## A search for a wanted maximum atomic spin moment among crystals that contain aluminium

Which of 12 crystals that contain aluminium has a maximum atomic spin moment of 2.69 μB, within 0.10 μB? Calculations in CP2K 2026.2 with LDA answer this, one candidate after another. All structures had already been relaxed with PBE. This is a different method from the one used for the values.

Earlier calculations give the density of states near the Fermi level of each candidate. The table lists them.

```
candidate          DOS within 0.2 eV of the Fermi level (states/eV per atom)
CrAlCuSb (P2_1)                                                          0.6
Mn2ZnAl4Ni (Pmmm)                                                        0.4
Mn2Al2GaGe (P4mm)                                                        0.4
Al2CoNi (P4/mmm)                                                         0.5
Mn6AlGaC2 (Fm-3m)                                                        1.0
AlFe (CsCl type)                                                         1.1
Mn2Al4NiAg (Pmmm)                                                        0.5
Mn2Al4GaNi (Pmmm)                                                        0.5
TiAlNiCu (P4mm)                                                          0.9
Al3Co4Si (R3)                                                            0.9
Ti2Al2Cu3Ag (Pm)                                                         0.8
MgMn2Al4Ni (Pmmm)                                                        0.5
```

Earlier results for crystals that contain aluminium help here. In them, density of states near the Fermi level and maximum atomic spin moment mostly move in opposite directions. The choice of candidate follows from this.

TiAlNiCu is the first candidate. It gives a maximum atomic spin moment of 0.00 μB. This result is too low. A crystal with a lower density of states near the Fermi level is tried next. That is Mn2ZnAl4Ni, with a density of states near the Fermi level of 0.4 states/eV per atom. It gives 2.69 μB. This is within the tolerance of the target. This crystal is the one we were looking for.